# Candidates for a target density among crystals of space group Im-3m

Sought: a crystal, out of 12 crystals of space group Im-3m, whose density is within 0.20 g/cm³ of 2.93 g/cm³. Method: PBE. Program: VASP 6.6.1. One candidate per run. For all candidates the mean atomic mass is available in advance, as listed below.

```
candidate,mean atomic mass (u)
Sn3C5,52
Sn4Se,111
Mg3Te,50
LiBe4,9
Ti4Ga,52
Co4F,51
Be4Te,33
Ge3S,62
NbC4,28
SiS2,31
CsRh3,110
Si6Ge,34
```

The selection uses a trend seen in earlier results for crystals of space group Im-3m: a higher mean atomic mass mostly comes with a higher density.

1. The first candidate is LiBe4. Its density comes out as 1.21 g/cm³.
2. The value is below the target. The next candidate, SiS2, has a higher mean atomic mass (31 u) and gives 1.33 g/cm³.
3. This is too low, so a crystal with a higher mean atomic mass is next: Sn3C5, with a mean atomic mass of 52 u. It gives 6.73 g/cm³.
4. A straight line through the previous two results gives a mean atomic mass of about 37 u for the target. Next is Si6Ge (34 u), the nearest remaining, with 2.31 g/cm³.
5. Since the result falls short of the target, the search turns to Mg3Te, whose mean atomic mass is higher, at 50 u. Its result is 2.87 g/cm³.

With a deviation from 2.93 g/cm³ inside the tolerance, this crystal is the one sought.